**Matching a wanted maximum atomic spin moment within a set of crystals of space group P6_3/mmc**

The aim is to find, among 10 crystals of space group P6_3/mmc, a crystal whose maximum atomic spin moment is 1.407 μB to within 0.200 μB. Candidates are calculated one after another using PBE in VASP.

Previous calculations give the following mean nearest-neighbour distances for the candidates.

```
candidate	mean nearest-neighbour distance (Å)
TiHI	2.154
GdZnPb	2.995
Co3W	2.497
Fe2Re	2.430
Fe3Sn	2.537
GdCuPb	2.881
HfFe2	2.592
TiCrN2	2.084
GdInPb	3.221
EuCuP	2.597
```

For crystals of space group P6_3/mmc, previous results indicate that the maximum atomic spin moment is mostly larger where the mean nearest-neighbour distance is larger. The choice of candidates is guided accordingly.

Calculation begins with GdInPb, which gives 6.775 μB. Since the value exceeds the target, the next candidate has a smaller mean nearest-neighbour distance. This is Fe3Sn (2.537 Å), which yields 2.338 μB. A straight line through the last two results puts the target at a mean nearest-neighbour distance of about 2.393 Å. Of the remaining candidates, Fe2Re comes closest (2.430 Å), and it gives 1.356 μB. This candidate satisfies the target within the tolerance, which completes the search after three runs.